**Screening of films that contain arsenic by electron affinity**

Task: among 11 films that contain arsenic, find one with an electron affinity of 3.819 eV ± 0.030 eV. Candidates are calculated one by one with r2SCAN in VASP 6.6.1. Relaxation of the structures had been done with PBEsol in advance.

For reference, the band gap of each candidate, known from previous calculations, is tabulated here.

| candidate | crystal structure | film | band gap (eV) |
|---|---|---|---|
| GaIn2As3(010) | Cc | 19.0 Å | 0.8 |
| Ga3SbAs2(100) | I-4m2 | 10.3 Å | 0.8 |
| Ga2SbAs(11-20) | R3m | 4.2 Å | 1.5 |
| Al3AsP2(11-20) | P3m1 | 7.8 Å | 1.6 |
| In5SbAs4(100) | I-4m2 | 4.4 Å | 1.4 |
| AgAsO2(001) | C2 | 12.6 Å | 2.6 |
| CdAs(010) | Pbca | 7.8 Å | 0.9 |
| Ga5SbAs4(11-20) | R3m | 4.1 Å | 1.7 |
| BaZn2As2(101) | I4/mmm | 11.7 Å | 0.7 |
| GaAs(110) | zinc blende | 6.0 Å | 0.4 |
| Ga2In2SbAs3(11-20) | R3m | 8.5 Å | 1.3 |

For films that contain arsenic, a larger band gap has mostly been found together with a smaller electron affinity in earlier results. The next candidate was selected on this basis.

BaZn2As2(101) is calculated first: 3.934 eV. To bring the value down, GaIn2As3(010) is calculated (band gap 0.8 eV, larger): 4.271 eV. GaIn2As3(010) does not follow the rule of thumb: its result moved away from the target. Factors besides the band gap matter. Search continued. To bring the value down, Ga2In2SbAs3(11-20) is calculated (band gap 1.3 eV, larger): 3.812 eV. This matches the target within the tolerance, and the search ends with this crystal.